## The longitudinal speed of sound of crystals of space group P3m1 and the search for a set value

Among 11 crystals of space group P3m1, we look for a longitudinal speed of sound of 3.2 km/s. A deviation of up to 0.1 km/s is accepted. Candidates are calculated one by one with Stillinger-Weber, using LAMMPS 22 Jul 2025. Known in advance: the mean atomic mass of each candidate. Here it is:

| candidate | mean atomic mass (u) |
|---|---|
| Cd3Hg3Te4Se2 | 133.9 |
| Zn5HgTeS5 | 67.9 |
| Zn5Hg3SeS7 | 77.0 |
| Zn3Cd3TeS5 | 68.4 |
| Zn2TeS | 72.6 |
| Zn4SeS3 | 54.6 |
| ZnCdHgTe3 | 126.9 |
| ZnCdHgSe3 | 102.5 |
| Zn2Cd4SeS5 | 68.3 |
| Zn3Hg3Se2S4 | 90.3 |
| ZnCdHgS3 | 79.1 |

In crystals of space group P3m1, mean atomic mass and longitudinal speed of sound mostly move in opposite directions: a higher mean atomic mass goes with a lower longitudinal speed of sound. Earlier results show this, and we use it here.

For ZnCdHgSe3, the first candidate, the longitudinal speed of sound is 3.7 km/s. This is too high. So the next crystal should have a higher mean atomic mass. We take ZnCdHgTe3, with mean atomic mass 126.9 u. It gives 3.3 km/s. The result is within the tolerance of the target. We have found the crystal.